The search covers 11 crystals that contain indium, looking for a Debye temperature of 241 K give or take 10 K. Each candidate is calculated in turn, with vdW-DF-cx in SIESTA. Each candidate has a known mean nearest-neighbour distance from earlier calculations. They are as follows.

```json
[
  {"candidate": "LiIn2Ir (Heusler)", "mean nearest-neighbour distance (Å)": 2.8189},
  {"candidate": "InWO4 (Cmmm)", "mean nearest-neighbour distance (Å)": 1.9901},
  {"candidate": "InB3N4 (P-43m)", "mean nearest-neighbour distance (Å)": 1.7141},
  {"candidate": "InSe (NiAs type)", "mean nearest-neighbour distance (Å)": 2.9622},
  {"candidate": "Li2InNi (F-43m)", "mean nearest-neighbour distance (Å)": 2.6844},
  {"candidate": "InP (zinc blende)", "mean nearest-neighbour distance (Å)": 2.5693},
  {"candidate": "LiIn2Rh (Heusler)", "mean nearest-neighbour distance (Å)": 2.8097},
  {"candidate": "In2CdSe4 (I-4)", "mean nearest-neighbour distance (Å)": 2.6344},
  {"candidate": "Sc2GaInS6 (R3)", "mean nearest-neighbour distance (Å)": 2.4890},
  {"candidate": "ScInN2 (R-3m)", "mean nearest-neighbour distance (Å)": 2.2736},
  {"candidate": "In2SbP (P-4m2)", "mean nearest-neighbour distance (Å)": 2.6695}
]
```

Earlier results for crystals that contain indium show that those with a larger mean nearest-neighbour distance mostly have a lower Debye temperature. This guides the choice here, though the rule is drawn from crystals that contain indium only.

ScInN2 is calculated first and gives 595 K. That is too high, so next comes a crystal with a larger mean nearest-neighbour distance: InSe, at 2.9622 Å. It gives 224 K. Joining the last two points with a straight line gives a mean nearest-neighbour distance near 2.9306 Å. LiIn2Ir, with 2.8189 Å, is nearest among the rest and gives 252 K. The search stops here without a result. The target was 241 K. Going by the rule and the values gathered, the mean nearest-neighbour distance should lie between 2.8189 Å and 2.9622 Å, yet no candidate still to be tried falls within those bounds. LiIn2Ir came closest, at 252 K.